We look among 11 crystals that contain tungsten for one whose maximum zone-centre phonon frequency without LO shift is 994 cm⁻¹, to within 20 cm⁻¹. Each candidate is calculated separately with PET-OMAD-S in UPET 0.3.1.

From earlier calculations, the mean nearest-neighbour distance of each candidate is already known:

```
candidate    structure  mean nearest-neighbour distance (Å)
W2Mo            I4/mmm                                2.725
VWC2             P-6m2                                2.037
Li2WSnO6          P4/m                                2.004
W3Mo5N8          P-6m2                                2.147
TaW6              Fmmm                                2.727
AlAgRuW          F-43m                                2.686
W2MoSe9           Cmmm                                2.448
ReW3O12           Amm2                                1.835
NbW2Mo2Si10       Fmmm                                2.606
TaWCN             P31m                                2.187
ZrWSi2            Pmmm                                2.620
```

The choice is guided by earlier results for crystals that contain tungsten, in which a larger mean nearest-neighbour distance mostly meant a lower maximum zone-centre phonon frequency without LO shift.

The first run, for W3Mo5N8, gives 619 cm⁻¹. Too low. So next a crystal with a smaller mean nearest-neighbour distance: ReW3O12, whose mean nearest-neighbour distance is 1.835 Å. It gives 1005 cm⁻¹. This crystal meets the condition, and the search ends here.